Problem: find the biaxial strain in the (001) plane for which the density of Zn13Fe (C2/m) is 8.058 g/cm³, within 0.007 g/cm³. Method: calculations with AM05, carried out in SIESTA. We are restricted to runs at 0, +0.5, +1 and +1.5 %.

Starting at +1 %, we obtain 8.010 g/cm³. It is known that stretching a crystal usually lowers its density. Since the value so far is too low, this points the search toward +0.5 %, and that setting gives 8.061 g/cm³. Since this value lies within the tolerance, no further run is needed.